### Matching a required mean nearest-neighbour distance within a set of crystals that contain ruthenium

Target: a mean nearest-neighbour distance of 2.778 Å, within 0.010 Å, among 16 crystals that contain ruthenium. Each candidate is calculated with PBE in CP2K, one after the other. The known mean atomic mass of the candidates is as follows.

| candidate | mean atomic mass (u) |
|---|---|
| AlRu2Si (P4/mmm) | 64.30 |
| Al5CuRu2 (Pmm2) | 50.07 |
| LiZn2Ru (Heusler) | 59.69 |
| Co2PdRuSi8 (R3m) | 45.84 |
| RhRu3 (Cu3Au type) | 101.53 |
| IrRu5 (P-6m2) | 116.26 |
| AuRuGe2 (Pmn2_1) | 110.82 |
| Co3RuSi2Ge2 (Cm) | 59.91 |
| HfTiRu2O8 (P2/m) | 46.37 |
| RhRu (R-3m) | 101.99 |
| Lu3Ru2 (P6_3/m) | 145.41 |
| CoNi2RuGe4 (Pm) | 70.99 |
| IrRuGe (P4/nmm) | 121.97 |
| Zr4Pt3RuSi4 (Pm) | 96.96 |
| Al2NiRu (P4/mmm) | 53.43 |
| Ir3RuSi8 (C2/m) | 75.20 |

Among crystals that contain ruthenium, a higher mean atomic mass mostly goes with a larger mean nearest-neighbour distance, according to earlier results. This guides the choice of candidates.

First calculated is Zr4Pt3RuSi4. Its mean nearest-neighbour distance comes out as 2.570 Å.

With the value too low, Lu3Ru2 follows, with a higher mean atomic mass of 145.41 u. It yields 2.777 Å.

This crystal is the one that was looked for, and the search ends after two runs.